The transverse strain of Si3N4 (I-43d) as a function of strain along [111] under uniaxial stress

At what strain along [111] under uniaxial stress is the transverse strain of Si3N4 (I-43d) equal to −0.28 %, within 0.03 %? We settle this with r2SCAN calculations in the unnamed code. In this set of calculations, runs are possible at -2, -1, +1 and +2 % and nowhere in between.

At +2 %, the first result is −0.34 %.

So far the result is too low. We know that a crystal that is stretched in one direction usually shrinks across it. That points us to +1 %, and this run gives −0.17 %. The target of −0.28 % lies between the results for +1 % and +2 %, but neither is within the tolerance. The closest is +2 %, with −0.34 %. A straight line between the two results would reach the target at about +1.6 %.